The band gap of WMoO4 (P-6m2) should come to 0.653 eV, within 0.040 eV. The question is which biaxial strain in the (0001) plane achieves this, and HSEsol calculations in VASP 6.6.1 settle it. Before these calculations, the structures had already been relaxed with PBE+D3(BJ). The calculations could be run only at -1, 0, +1 and +2 %.

A first run at 0 % returns 1.079 eV. Too high, then. One point alone does not reveal the direction, so the next run is at +2 %. It returns 0.628 eV. This result is close enough to the target of 0.653 eV. The search is over after two runs.